This report covers a search among 14 crystals that contain tungsten for a minimum direct gap of 1.10 eV within 0.02 eV. Each candidate is calculated separately with LDA in Quantum ESPRESSO. The crystal structures were relaxed with PBE+D3(BJ) beforehand. The mean atomic mass is already known for all candidates and is listed as follows.

| candidate | structure | mean atomic mass (u) |
|---|---|---|
| W4TeSe7 | P3m1 | 118.0 |
| WMoSeS3 | Cm | 75.8 |
| W2TeS3 | Pmc2_1 | 98.6 |
| W4Se7S | Pm | 110.0 |
| WMoTe2Se2 | P3m1 | 115.5 |
| WS2 | P6_3/mmc | 82.7 |
| WMoTe2Se2 | P-6m2 | 115.5 |
| WMoSe4 | Pmma | 99.3 |
| W2Mo2TeSe7 | P3m1 | 103.3 |
| WMo3S8 | Imm2 | 60.7 |
| WMo3Se8 | P-6m2 | 92.0 |
| WMo3S8 | P-6m2 | 60.7 |
| W2Se3S | P2/m | 106.1 |
| WMoTeSe3 | P3m1 | 107.4 |

Among crystals that contain tungsten, a higher mean atomic mass has mostly gone with a smaller minimum direct gap in earlier results, and the search uses this to choose the next candidate.

Run 1: WMo3S8 (P-6m2), 1.58 eV. The result is too high. WMo3Se8, with a higher mean atomic mass (92.0 u), follows and gives 1.37 eV. Above target. The next candidate, W4Se7S, has a higher mean atomic mass of 110.0 u and returns 1.04 eV. The last two results, joined by a straight line, point to a mean atomic mass of roughly 106.7 u. Next: W2Se3S (106.1 u), result 1.09 eV. This is the crystal that was looked for, and the search ends.